We look for the biaxial strain in the (0001) plane that brings the density of PbTe (NiAs type) to 7.808 g/cm³, to within 0.020 g/cm³, calculating with CHGNet 0.3.0 in the chgnet package. The settings available for the runs were -4.5, -3, -1.5 and 0 %, and no others.

Our first run is at −1.5 %, and it comes out at 7.912 g/cm³. The value so far is too high. Since stretching a crystal usually lowers its density, the next setting should lie on the side that corrects this, so we try 0 %, which gives 7.817 g/cm³. With this result inside the tolerance, we can stop the search.